Here the task is to find the biaxial strain in the (0001) plane that brings the volume per atom of SrGaSnH (P3m1) to 21.55 Å³, with a tolerance of 0.03 Å³. The runs are done with PBE+D3(BJ) in CP2K. My calculations are limited to the following settings: -0.8, 0, +0.8 and +1.6 %.

Starting at 0 %, I find 21.75 Å³. Since the value is too high and stretching a crystal usually gives it more volume, I shift to -0.8 %. The result there is 21.55 Å³. The result lies within the tolerance of the target, so I am done after two runs.